### Selecting from crystals that contain oxygen by mean nearest-neighbour distance

The question was which of 9 crystals that contain oxygen came to a mean nearest-neighbour distance of 2.1116 Å, within 0.0100 Å. Candidates were calculated one after the other with PET-OMAD-S in UPET 0.3.1. Listed below is the mean atomic mass of each candidate, known in advance.

```
candidate  structure  mean atomic mass (u)
Y2Si2O7       P2_1/c                 31.45
Na2WSnO6         R-3                 44.45
SiGeO4        P6_3mc                 27.45
ZrTiGe2O8       Immm                 34.36
W2Se3O3         Cmmm                 81.57
MgCdSn2O6     Pmn2_1                 47.01
MgTa2O6         C2/m                 53.58
Ca2TiSiO6      Fm-3m                 25.21
K3TaO8         I-42m                 35.52
```

Previous results for crystals that contain oxygen had shown that the mean nearest-neighbour distance was mostly larger where the mean atomic mass was higher. This was used to pick candidates.

The search began with SiGeO4. Result: 1.6281 Å. Since the value was too low, the next candidate needed a higher mean atomic mass. W2Se3O3, at 81.57 u, was run and gave 2.1081 Å. That matched the target of 2.1116 Å within the tolerance, and the search among crystals stopped here.